SnP (rock salt): finding the strain along [001] under uniaxial stress for a given density

We seek the strain along [001] under uniaxial stress at which SnP (rock salt) has a density of 5.681 g/cm³ (tolerance 0.009 g/cm³). The density is calculated with PBE+D3(BJ), using CP2K 2026.2. The available settings are 0, +1.5, +3 and +4.5 %. Runs cannot be performed anywhere else.

At +4.5 % the result is 5.615 g/cm³.

The current result is too low. Given that stretching a crystal usually lowers its density, +3 % is the sensible next choice, and it yields 5.676 g/cm³.

This is within the tolerance of the target, so the search ends here.